### Picking a crystal by its density of states near the Fermi level from crystals that contain zirconium

In this exercise I search 12 crystals that contain zirconium for a density of states near the Fermi level of 0.13 states/eV per atom, within 0.01 states/eV per atom, calculating one candidate at a time with r2SCAN in GPAW 26.7.0. Before these calculations, I relaxed the crystal structures with a different method, PBE+D3(BJ). The mean atomic mass of each candidate is already known and listed below.

```
candidate	mean atomic mass (u)
ZrHfTe2Se2 (P2/m)	113.8
ZrHfTiTe6 (P3m1)	120.4
ZrHfNbS6 (P3m1)	61.7
ZrTe2 (CdI2 type)	115.5
ZrSe2 (P6_3/mmc)	83.1
ZrHfTe2Se2 (Pm)	113.8
ZrSnTe4 (P-3m1)	120.1
ZrGeSeS3 (P3m1)	56.5
ZrTiP2Cl2 (Pmm2)	45.3
ZrTeSe (P3m1)	99.3
ZrWTe2S2 (P-6m2)	99.1
ZrSnSe2S2 (Pm)	72.0
```

To pick candidates, I rely on what earlier results show for crystals that contain zirconium: those with a higher mean atomic mass mostly have a higher density of states near the Fermi level.

1. I start with ZrTe2. The calculation gives 0.27 states/eV per atom.
2. Too high. The next candidate should have a lower mean atomic mass, so I pick ZrWTe2S2 (99.1 u), which gives 0.51 states/eV per atom.
3. The result for ZrWTe2S2 moved away from the target, against the rule of thumb, so mean atomic mass is not all that counts. I continue the search. I need a lower value, so I go to a crystal with a lower mean atomic mass. For ZrTiP2Cl2, with 45.3 u, I get 0.11 states/eV per atom.
4. The last two results, joined by a straight line, point to a mean atomic mass of about 48.0 u. I pick ZrGeSeS3, the nearest remaining candidate with 56.5 u, which gives 0.07 states/eV per atom.
5. With ZrGeSeS3 I am further from the target than before, against the rule of thumb. Mean atomic mass is not all that matters here, and I keep searching. I need a higher value, so I go to a crystal with a higher mean atomic mass. For ZrSnSe2S2, with 72.0 u, I get 0.09 states/eV per atom.
6. Since the value is too low, I move to ZrSe2, whose mean atomic mass is higher at 83.1 u. The result is 0.12 states/eV per atom.

With this result I have found the crystal I was looking for.